Search over biaxial strain in the (110) plane for a prescribed volume per atom of SiGe (zinc blende)

The aim here is to find the biaxial strain in the (110) plane for which SiGe (zinc blende) has a volume per atom of 20.740 Å³, to within 0.050 Å³. Calculations were carried out with VASP 6.6.1 at the PBEsol level. Runs are available at -1.6, -0.8, 0, +0.8 and +1.6 % and at no other settings.

We began at 0 %, which yields 21.235 Å³. The current value is too high. As stretching a crystal usually gives it more volume, the appropriate next setting is -1.6 %, and this yields 20.730 Å³.

This lies within the tolerance, and the search ends here. An interpolation of the results places the exact target of 20.740 Å³ at about -1.568 %.